## Density of HfSnS4 (Cmmm) as a function of biaxial strain in the (001) plane

To locate the biaxial strain in the (001) plane that brings the density of HfSnS4 (Cmmm) to 5.30 g/cm³ (tolerance 0.01 g/cm³), we carried out a series of r2SCAN calculations with VASP. Calculations are available only at the following settings: -2.4, -1.6, -0.8 and 0 %.

At 0 %, the calculation gives 5.16 g/cm³. Because stretching a crystal usually lowers its density, a value that is too low indicates on which side the target lies. The next run was therefore made at -1.6 % and yielded 5.26 g/cm³. From a linear estimate based on the last two runs, the target should be reached near -2.24 %. The run at -2.4 %, the nearest available setting, gives 5.30 g/cm³. This agrees with the target of 5.30 g/cm³ within the tolerance, and the search ends after three runs.